I want to find which of 12 crystals that contain oxygen has a band gap of 2.830 eV, within 0.100 eV. I calculate the band gap one candidate at a time with PBE in Quantum ESPRESSO.

Below is the formation energy of each candidate, taken from earlier calculations.

| candidate | structure | formation energy (eV/atom) |
|---|---|---|
| MgZn2O3 | Imm2 | -1.81 |
| MgAl2SiO6 | P-6m2 | -2.46 |
| RbLaO2 | R-3m | -2.60 |
| Ba2RuSnO6 | P4/mmm | -1.92 |
| In2PbO4 | Cc | -1.31 |
| LaPO4 | Cmcm | -2.66 |
| Nb2CO | P-6m2 | -1.17 |
| SrCuO2 | Cmcm | -1.72 |
| Na7AgB4O10 | P1 | -1.94 |
| LuYV2O8 | I-4m2 | -3.05 |
| BaTiB2O6 | R-3 | -2.81 |
| TiP2O7 | P2_1 | -2.47 |

For crystals that contain oxygen, earlier results suggest that the band gap is mostly smaller when the formation energy is higher. I pick the next candidate with this in mind.

The first run, on RbLaO2, gives 3.533 eV. To bring the value down I go to a higher formation energy: MgAl2SiO6 at -2.46 eV/atom gives 1.446 eV. The last two results define a straight line that reaches the target at a formation energy of about -2.55 eV/atom. Of the candidates not yet calculated, TiP2O7 (-2.47 eV/atom) is closest, and its result is 2.790 eV. So this is the one, found after three runs.